To find the strain along [001] under uniaxial stress that gives NbW (Amm2) a mean nearest-neighbour distance of 2.7370 Å within 0.0010 Å, I ran a series of r2SCAN calculations with VASP 6.6.1. Only a fixed set of settings could be run, namely -1.6, -0.8, 0, +0.8 and +1.6 %.

The starting point was 0 %, where the value came out as 2.7604 Å. It is known that stretching a crystal usually moves its atoms apart. Because the current value was too high, this pointed to -1.6 % as the next setting, and the run there gave 2.7370 Å. With this value inside the tolerance, I ended the search, having made two runs.